### Finding the strain along [1-100] under uniaxial stress at which ScGaIn2O6 (R3) reaches a target band gap

The task is to find the strain along [1-100] under uniaxial stress at which ScGaIn2O6 (R3) has a band gap of 2.378 eV, to within 0.008 eV. Each run uses PBEsol in Quantum ESPRESSO. Runs can only be done at -2, -1, 0, +1 and +2 %. Nothing in between is available.

The search begins at +2 %, with a result of 2.356 eV. Run 1 was at an end of the available range. The value was too low. The search continues on the one remaining side. Setting 0 % gives 2.432 eV. Joining the last two results by a straight line gives about +1.4 % for the target. At +1 %, the nearest setting, the result is 2.395 eV. The target lies between the results for +1 % and +2 %, two neighbouring settings, but neither result is within the tolerance. The closest is +1 %, with 2.395 eV. A straight line between the two results reaches 2.378 eV at about +1.4 %.